To find which of 9 crystals that contain zinc reaches a mean nearest-neighbour distance of 2.44 Å within 0.02 Å, we ran rev-vdW-DF2 calculations in VASP 6.6.1, one candidate at a time. Each candidate's mean atomic mass was available before the search:

```
candidate	structure	mean atomic mass (u)
ZnSnO2	Imma	54
MgZnTe2	Amm2	86
ZnFeO2	P4/mmm	38
Zn2GeS3	P3m1	50
ZnCdSeS	P-6m2	72
Zn2GeO3	P3m1	42
MgZnSeS	R3m	50
Zn3Bi2S2Cl8	C2/m	64
Zn4SeS3	Imm2	55
```

Earlier results had shown that, for crystals that contain zinc, the mean atomic mass and mean nearest-neighbour distance mostly rise together, a higher mean atomic mass going with a larger mean nearest-neighbour distance. This informed the choice.

The first candidate was MgZnSeS, and its mean nearest-neighbour distance came out as 2.41 Å. Since the result was too low, we chose ZnSnO2, with a higher mean atomic mass (54 u). Its result was 2.07 Å. Against the rule of thumb, ZnSnO2 took the result further from the target. The mean atomic mass alone did not decide it, and we continued. Since the result was too low, we chose Zn3Bi2S2Cl8, with a higher mean atomic mass (64 u). Its result was 2.56 Å. Too high. The next candidate, Zn4SeS3, had a lower mean atomic mass of 55 u and came out at 2.45 Å. That matched the target of 2.44 Å, and no further crystals were checked.